The target is a maximum atomic spin moment of 2.704 μB ± 0.005 μB for Ni3BrCl5 (Cm). The required share of Ni replaced by Co is found from r2SCAN0 runs in VASP. All crystal structures had been relaxed with rev-vdW-DF2 prior to these calculations. Calculations are available only at 0, 33.3, 66.7 and 100 %.

At 100 %, the result is 2.724 μB.

The first run, at an extreme setting, gave a value too high, so only settings on one side remain. 33.3 % is next and gives 2.707 μB. With this result within tolerance, the search for 2.704 μB ends.